**Reaching a set shear modulus in ScN (rock salt) by changing the share of Sc replaced by Al**

Target: a shear modulus of 173 GPa for ScN (rock salt), with a tolerance of 3 GPa. We vary the share of Sc replaced by Al and calculate each case with PET-OMAD-S in UPET 0.3.1. The available runs are at 0, 50, 75 and 100 % only.

At 0 % the result is 164 GPa. The first run used a setting at the end of the range. Its result was too low. Only settings on one side remain. The next run uses 75 %. It gives 197 GPa. The runs at 0 % and 75 % enclose the target. A run at 50 %, between them, gives 173 GPa. That is inside the tolerance. No further runs are needed.